### Which of the crystals of space group P3m1 has the wanted bulk modulus

We seek, among 10 crystals of space group P3m1, one with a bulk modulus of 211.5 GPa (tolerance 7.0 GPa). Candidates are calculated one by one with PET-OMAD-S in UPET. Earlier calculations give the mean nearest-neighbour distance of each candidate, listed below.

| candidate | mean nearest-neighbour distance (Å) |
|---|---|
| MgCdHgSe3 | 2.6075 |
| Zn2CdTe3 | 2.6588 |
| MgZnCdSe3 | 2.5144 |
| ZnCd2Te3 | 2.7217 |
| Ta4VWC6 | 2.1758 |
| Zn2CdHgTe4 | 2.6986 |
| YSc2In3N6 | 2.2955 |
| MgCd3Te2S2 | 2.5942 |
| HgZnTe2 | 2.6840 |
| Zn3Te2Se | 2.5335 |

Among crystals of space group P3m1, a larger mean nearest-neighbour distance has mostly gone with a lower bulk modulus in earlier results, and we use this to choose.

We begin with ZnCd2Te3, which gives 42.7 GPa. The value is too low. Moving to a smaller mean nearest-neighbour distance, YSc2In3N6 (2.2955 Å) gives 177.7 GPa. From the last two results, a straight line places the target at about 2.1888 Å in mean nearest-neighbour distance. We take Ta4VWC6 (2.1758 Å) and obtain 311.0 GPa. Hence the search for the target of 211.5 GPa ends after three runs with no match. Both the guiding rule and the results obtained call for a mean nearest-neighbour distance between 2.1758 Å and 2.2955 Å, and none of the candidates still untried meets this. The nearest was YSc2In3N6's value of 177.7 GPa.